The question is at which pressure the change in volume per atom of GaN (zinc blende) reaches -3.106 %, within 0.100 %. This can be answered with calculations using SevenNet-0 in SevenNet. The set of settings is fixed at 2, 4, 6 and 8 GPa, and runs outside that set are not possible.

I started at 2 GPa, which gives -1.068 %.

The first run used a setting at one end of the range, and its value came out too high. That leaves only the settings on one side, so the next run uses 6 GPa. It gives -3.056 %.

That falls within the tolerance around the target, which ends the search.